The question here is which strain along [001] under uniaxial stress brings the c-axis lattice thermal conductivity at 300 K of Al2SbAs (P-4m2) to 33.29 W/(m K), with a tolerance of 0.04 W/(m K). The runs were done with PET-OMat-S in UPET. Runs are possible only at the following settings: -2.4, -1.2, +1.2 and +2.4 %.

Starting at +1.2 %, we get 33.80 W/(m K).
The result lies too high. A single run shows no direction, so we add one at -1.2 %, giving 33.31 W/(m K).
That is close enough to the target of 33.29 W/(m K), and the search stops.